Target mean nearest-neighbour distance within a group of crystals that contain gallium

This entry searches 12 crystals that contain gallium for one with a mean nearest-neighbour distance of 2.0521 Å, within 0.0300 Å. Candidates are calculated one by one with SevenNet-l3i5 in SevenNet 0.13.0.

For every candidate, the mean atomic mass is already known. It is listed below.

| candidate | mean atomic mass (u) |
|---|---|
| GaCoO3 (cubic perovskite) | 35.3 |
| Ga4P3N (Cm) | 48.2 |
| Ga2Ir (P4/mmm) | 110.6 |
| GaInSb2 (R-3m) | 107.0 |
| Ga3InO6 (R32) | 42.0 |
| AlGa2SbAs2 (Pmn2_1) | 73.0 |
| AlGa5P3N3 (Cm) | 42.5 |
| Mn3Ga (Pm-3n) | 58.6 |
| AlGa3Sb4 (Pmm2) | 90.4 |
| GaInSe2 (P2/m) | 85.6 |
| YGaN2 (Pmc2_1) | 46.7 |
| Sc3AlGa4O12 (R3) | 31.6 |

Earlier results for crystals that contain gallium show that a higher mean atomic mass mostly goes with a larger mean nearest-neighbour distance. This guides the choice.

First candidate: GaInSb2, with 2.9364 Å. This is too high. The next candidate is GaCoO3, whose mean atomic mass is lower, at 35.3 u. It gives 1.9981 Å. By a straight line through the two latest results, the target lies near a mean atomic mass of 39.4 u. Ga3InO6 is closest among the rest, at 42.0 u, and gives 2.0002 Å. Too low. Next is a crystal with a higher mean atomic mass, YGaN2 at 46.7 u. Result: 2.0479 Å. This crystal meets the target. Done.